### Search for the pressure that gives GeBiSb3S7 (P3m1) a target mean nearest-neighbour distance

At which pressure does GeBiSb3S7 (P3m1) have a mean nearest-neighbour distance of 2.6914 Å? A deviation of up to 0.0009 Å is accepted. The search uses r2SCAN+rVV10 calculations run in the unnamed code. Runs are possible only at the following settings: 0, 0.5, 1 and 2 GPa.

At 0 GPa, the first run gives 2.7002 Å. The current value is too high. It is known that pressure usually brings the atoms closer together. The next setting is chosen on that basis. The run uses 0.5 GPa. It gives 2.6956 Å. By a straight line through the last two points, the target lies near 0.96 GPa. 1 GPa is the nearest setting available. It yields 2.6911 Å. This value is within the tolerance around the target of 2.6914 Å. The search is complete after three runs.